**Biaxial strain in the (0001) plane required for a given minimum direct gap of AlBN2 (R3m)**

This search looks for the biaxial strain in the (0001) plane that gives AlBN2 (R3m) a minimum direct gap of 3.896 eV, allowing 0.005 eV. All runs are done in Quantum ESPRESSO with LDA. Only the settings -1, -0.5, 0, +0.5 and +1 % are accessible to the calculations.

Run 1 is made at 0 %. Result: 3.877 eV.

Below target. To find the direction, the next run is made at +1 %, which gives 3.913 eV.

The last two runs define a straight line that meets the target at about +0.53 %. At +0.5 %, the nearest setting available, the result is 3.897 eV.

That lies within the tolerance, so no further run is needed. Total: three runs.

All runs are collected in the following table in chronological order.

\begin{tabular}{lr}
\hline
strain (\%) & minimum direct gap (eV) \\
\hline
0 & 3.877 \\
1 & 3.913 \\
0.5 & 3.897 \\
\hline
\end{tabular}